Tuning the density of Fe2NiPt (Cmmm) by biaxial strain in the (010) plane

Aim: find the biaxial strain in the (010) plane at which Fe2NiPt (Cmmm) has a density of 11.90 g/cm³ (tolerance 0.03 g/cm³). Method: MACE-MPA-0, run in MACE. Possible settings for the runs: -3, -1.5, 0, +1.5 and +3 % only.

Run 1, at 0 %, gives 11.75 g/cm³. -1.5 % next, because the value is too low and stretching a crystal usually lowers its density. Result: 11.89 g/cm³. This is close enough to 11.90 g/cm³, so the search ends here, after two runs.